In this section I look for the thickness of a hydrogen-capped film with (11-20) faces that brings the ionisation energy of Si3Ge (R3m) to 5.026 eV, within 0.010 eV, with calculations done in GPAW at the HSE06@PBE level. All calculations were done on structures that had previously been relaxed with PBEsol. Only the settings 5.8, 7.8, 9.7 and 11.6 Å were available for the runs.

A first run was made at 11.6 Å and gave 4.915 eV. A value below the target was obtained in the first run, which used a setting at one end of the range. The search is therefore continued on the one remaining side, with 9.7 Å. The result is 4.952 eV.

The previous step went the right way without getting far enough, and so the next run at 5.8 Å, further on, gives 5.160 eV. As the target is somewhere between the results at 5.8 Å and 9.7 Å, a run at 7.8 Å, between the two, was made next, and the result is 5.020 eV. This is close enough to the target of 5.026 eV, so the search ended after four runs.